Screening of crystals that contain arsenic for a chosen mean nearest-neighbour distance

This section looks among 10 crystals that contain arsenic for one whose mean nearest-neighbour distance lies within 0.030 Å of 2.377 Å. Each candidate was calculated in turn with SevenNet-l3i5 in SevenNet 0.13.0.

The following table gives the known mean atomic mass for every candidate.

```
candidate      structure  mean atomic mass (u)
BaCaAs            I4/mmm                    84
BaAsP             P6/mmm                    81
GaIn3Sb2As2          R3m                   101
Al2GaInSb2As2         Pm                    79
Al2SbAs              R3m                    63
Ga5Sb4As             R3m                    91
Al3GaSb2As2         Pmm2                    68
AlGa2AsP2           P3m1                    51
TlAg2AsO4          I-42m                    70
GaAs3N4             P3m1                    44
```

For crystals that contain arsenic, earlier results indicate that the mean nearest-neighbour distance is mostly larger where the mean atomic mass is higher. I chose the candidates accordingly.

A first calculation for Al3GaSb2As2 gave 2.565 Å.

As the result was above the target, the next candidate needed a lower mean atomic mass. Al2SbAs, with 63 u, gave 2.551 Å.

The value was too high. AlGa2AsP2 has a lower mean atomic mass (51 u) and gave 2.392 Å.

This crystal is the one that was sought, and the search ended after three runs.